Search among crystals of the CdI2 type for a crystal with a given Fermi velocity

Candidates from 9 crystals of the CdI2 type are calculated one by one with LAK in VASP until one has a Fermi velocity of 1.68 ×10⁵ m/s within 0.10 ×10⁵ m/s. Prior to these calculations, the structures were relaxed with rev-vdW-DF2.

The mean atomic mass of each candidate is already known:

| candidate | mean atomic mass (u) |
|---|---|
| MoTe2 | 117 |
| PdTe2 | 121 |
| PtTe2 | 150 |
| NiTe2 | 105 |
| FeTe2 | 104 |
| TiTe2 | 101 |
| MoS2 | 53 |
| FeBr2 | 72 |
| CoTe2 | 105 |

For crystals of the CdI2 type, earlier results indicate that the Fermi velocity is mostly higher where the mean atomic mass is higher. This guides the choice. For the first candidate, CoTe2, the Fermi velocity is 6.74 ×10⁵ m/s. A lower mean atomic mass should lower the result, so FeBr2 (72 u) is calculated next, giving 1.62 ×10⁵ m/s. The search therefore ends here, with this crystal as the one sought.